Problem: at which biaxial strain in the (0001) plane does the minimum direct gap of Mg4Zn3O7 (R-3m) reach 2.434 eV, to within 0.006 eV? We answer this with PBEsol calculations in VASP 6.6.1. Keep in mind that calculations are available only at -3, -2, -1 and 0 %, so the answer has to be one of these settings.

The first run, at 0 %, gives 2.350 eV.

A value that is too low at an extreme setting leaves only one direction open. Accordingly, -2 % was examined next, and it gave 2.436 eV.

The target is met within the tolerance, and the search is complete.